**Identifying a crystal with the target elastic constant C11 among crystals of space group I4/mmm that contain palladium**

Among 8 crystals of space group I4/mmm that contain palladium, we look for one with an elastic constant C11 of 233 GPa within 4 GPa, calculating candidates one at a time with SevenNet-0 in SevenNet. The formation energy of each candidate, known from earlier calculations, is listed below.

```
candidate  formation energy (eV/atom)
MnNi2Pd                       -0.0828
ThPd2Ge2                      -0.8223
Co2PdSi6                      -0.4207
Ni2PdPt                       -0.0469
CoNi2Pd                        0.0896
Pd2Pt3                         0.0045
Co3Pd2                         0.0332
MgPd2Pt5                      -0.2986
```

For crystals of space group I4/mmm that contain palladium, earlier results indicate that the elastic constant C11 is mostly higher where the formation energy is higher. This guides the choice.

MgPd2Pt5 comes first and gives 220 GPa.

Too low. The next candidate has a higher formation energy: MnNi2Pd, at -0.0828 eV/atom, gives 165 GPa.

MnNi2Pd moved away from the target despite the rule of thumb, showing that the formation energy does not decide alone. The search continues. Being too low, the result calls for a higher formation energy. CoNi2Pd, with 0.0896 eV/atom, gives 233 GPa.

The search therefore ends here, with this crystal as the one sought.